Which of the 9 crystals of space group P4/mmm that contain fluorine has a band gap within 0.300 eV of 6.727 eV? I calculated the candidates in turn with WC, using GPAW 26.7.0. Listed here is the mean nearest-neighbour distance of each candidate, as obtained in earlier calculations.

```
candidate	mean nearest-neighbour distance (Å)
BaSrF4	2.551
TiSF2	2.034
CuSnPF	2.235
HfSF2	2.153
ZrSF2	2.162
SrCdF4	2.383
SrMgF4	2.271
SnSF2	2.170
SrCaF4	2.398
```

As a guide, earlier results for crystals of space group P4/mmm that contain fluorine suggest that a larger mean nearest-neighbour distance usually goes with a larger band gap, and candidates are chosen on that basis.

1. The first candidate is CuSnPF, with a calculated band gap of 0.000 eV.
2. Since the result is below the target, I chose a crystal with a larger mean nearest-neighbour distance, namely SrCaF4 (2.398 Å), which gave 6.981 eV.

This crystal is accordingly the one that was being looked for, and no further candidates need to be examined.